At which strain along [1-100] under uniaxial stress does the volume per atom of Ga6InN7 (R3m) reach 11.655 Å³, within 0.004 Å³? We answer this with calculations using PET-OMAD-S+D3(BJ) in UPET. The runs are limited to -1.5, -1, -0.5 and 0 %.

The first setting tried is 0 %. It yields 11.733 Å³. So far the result is too high. Since stretching a crystal usually gives it more volume, we move to -1 %. The result is 11.679 Å³. Draw a straight line through the last two results. It meets the target near -1.44 %. The closest setting we can use is -1.5 %, which gives 11.652 Å³. The search ends here. At -1.5 % the value is 11.652 Å³, which meets the target of 11.655 Å³. It took three runs.